Biaxial strain in the (001) plane required for a target volume per atom of ZrHfNb2O8 (P-4m2)

At which biaxial strain in the (001) plane does the volume per atom of ZrHfNb2O8 (P-4m2) reach 10.48 Å³, within 0.03 Å³? Calculations with PET-MAD-S 1.6 in UPET answer this. Calculations are available only at -2, -1, 0, +1 and +2 %.

Starting at 0 % gives 10.81 Å³. So far the value is too high, and stretching a crystal usually gives it more volume. This points to -2 %, which gives 10.50 Å³. The result is within the tolerance, so the search stops here, after two runs.